### The Fermi velocity of HfTiN2 (P4/mmm) as a function of biaxial strain in the (001) plane: search for the target value

For HfTiN2 (P4/mmm), the biaxial strain in the (001) plane giving a Fermi velocity of 7.55 ×10⁵ m/s within 0.02 ×10⁵ m/s is located with PBEsol calculations in VASP. Runs are restricted to -1.5, 0, +1.5 and +3 %, and no other settings can be used.

Starting at +3 %, the result is 7.20 ×10⁵ m/s. A result below the target was obtained at the very first setting, which lay at one end of the range. Only one direction was therefore left open, and +1.5 % was run next, giving 7.38 ×10⁵ m/s. Linear estimation from the last two runs gives about +0.1 %. The run is made at 0 %, the closest available, with the result 7.48 ×10⁵ m/s. The linear estimate based on the last two runs is -1.0 %. Taking the nearest available setting, -1.5 %, yields 7.54 ×10⁵ m/s. This is within the tolerance, and the search ends.